Locating the biaxial strain in the (0001) plane at which EuMg2Bi2 (P-3m1) attains a given volume per atom

The aim was to find the biaxial strain in the (0001) plane for which EuMg2Bi2 (P-3m1) has a volume per atom of 32.08 Å³, to a tolerance of 0.05 Å³. Calculations were carried out with MACE-MPA-0 in MACE. Runs are available at 0, +0.8, +1.6 and +2.4 % and at no other settings.

The first run was performed at 0 % and gave 31.47 Å³.

The next setting, +0.8 %, was selected on physical grounds: the value so far was too low, and stretching a crystal usually gives it more volume. This run gave 31.77 Å³.

A linear estimate based on the last two runs places the target near +1.63 %. We therefore calculated at +1.6 %, the closest available setting, and obtained 32.07 Å³.

The target is satisfied at +1.6 %, where the value is 32.07 Å³. This required three runs.